### Finding a crystal with a set formation energy among crystals that contain barium

Candidates: 11 crystals that contain barium. Target formation energy: -2.9426 eV/atom, within 0.0800 eV/atom. Method: MACE-MPA-0 in MACE, one candidate at a time.

The table lists the volume per atom for each candidate. The values come from earlier calculations.

```
candidate           volume per atom (Å³)
BaHfO2 (R3m)                        20.0
BaCaZr2O6 (Imm2)                    14.5
BaLiAs (P-6m2)                      27.6
BaPdSe3 (P6_3/mmc)                  26.0
Ba3PdO4 (I4/mmm)                    19.1
Ba2CdO3 (Pnma)                      19.0
Ba3ZnP2Te (P4/mmm)                  37.0
Ba2ScNbSe6 (Fm-3m)                  28.1
BaSrAu4O8 (I-4)                     15.4
Ba4Si3GeO12 (P1)                    17.1
BaPb3O4 (I4mm)                      23.6
```

Earlier results for crystals that contain barium show a trend. Those with a larger volume per atom mostly have a higher formation energy. This guides the choice.

The first candidate is BaLiAs. Its formation energy comes out at -0.9525 eV/atom.

That is too high. The next candidate has a smaller volume per atom: BaCaZr2O6, at 14.5 Å³. It gives -3.3599 eV/atom.

A straight line through the last two results points to a volume per atom of roughly 16.8 Å³. Among those left, Ba4Si3GeO12 is nearest with 17.1 Å³. Its result is -2.9524 eV/atom.

This crystal fits the requirement. No further candidates are needed.